This section seeks, among 11 crystals that contain oxygen, one whose maximum zone-centre phonon frequency without LO shift is 449 cm⁻¹ within 10 cm⁻¹. Each candidate is calculated in turn with PBE in VASP 6.6.1.

The following table gives the known mean atomic mass of every candidate.

| candidate | structure | mean atomic mass (u) |
|---|---|---|
| AlGaAg2O4 | P-3m1 | 47.06 |
| Gd2O3 | P-3m1 | 72.50 |
| Ba2FeMoO6 | Fm-3m | 52.24 |
| SrLaNbZnO6 | F-43m | 48.08 |
| KScSn2O6 | P4/mmm | 41.75 |
| GaInCdO4 | R3m | 51.56 |
| LaLuAl2O6 | I-42m | 46.38 |
| BaSrHfSnO6 | Pmmm | 61.81 |
| Tl2O3 | R-3c | 91.35 |
| ScGaCu2O4 | P2/m | 38.22 |
| CaCO3 | R-3c | 20.02 |

As earlier results for crystals that contain oxygen show, those with a higher mean atomic mass tend to have a lower maximum zone-centre phonon frequency without LO shift, which serves as a guide in choosing candidates.

First, AlGaAg2O4 is calculated, giving a maximum zone-centre phonon frequency without LO shift of 696 cm⁻¹. Too high a result points to a higher mean atomic mass, and Gd2O3, at 72.50 u, is calculated next, yielding 454 cm⁻¹. Since the result is close enough to the target of 449 cm⁻¹, this is the crystal sought, found after two runs.